The question addressed here is which of 9 single layers reaches a minimum direct gap of 1.748 eV, with a tolerance of 0.060 eV. It is answered by calculating the minimum direct gap with optB86b-vdW in VASP, candidate by candidate. Previous calculations give the following values of the mean nearest-neighbour distance for the candidates.

| candidate | mean nearest-neighbour distance (Å) |
|---|---|
| WS2 | 2.414 |
| InSbTeSe2 | 2.830 |
| GeSb2Te2Se2 | 2.868 |
| BiSbSe3 | 2.872 |
| WMoSe4 | 2.537 |
| SbAsTeSe2 | 2.789 |
| InBiTeSe2 | 2.888 |
| BiSbTeSe2 | 2.913 |
| HfS2 | 2.542 |

Previous results for single layers suggest that the minimum direct gap is mostly smaller when the mean nearest-neighbour distance is larger, and the candidates are chosen accordingly. For the first candidate, SbAsTeSe2, the calculation yields 0.920 eV. With the value too low, WS2 is chosen next for its smaller mean nearest-neighbour distance of 2.414 Å. The calculation returns 1.903 eV. With the value too high, WMoSe4 is chosen next for its larger mean nearest-neighbour distance of 2.537 Å. The calculation returns 1.509 eV. The search ends here without a match. Judging by the results obtained so far and by the rule that guided the search, the crystal sought should have a mean nearest-neighbour distance between 2.414 Å and 2.537 Å, yet none of the candidates not yet computed falls within that interval. The closest value found was that of WS2, at 1.903 eV.